The aim is the biaxial strain in the (0001) plane that brings the density of NiCu (R-3m) to 9.29 g/cm³ within 0.02 g/cm³. The calculations use PBEsol in CP2K 2026.2. Calculations are available only at -3.6, -2.4, -1.2 and 0 %.

A first run at −2.4 % returns 9.60 g/cm³. It is known that stretching a crystal usually lowers its density. As the result was too high, the search moved to 0 % and obtained 9.28 g/cm³. The result meets the target of 9.29 g/cm³ within the tolerance, ending the search after two runs.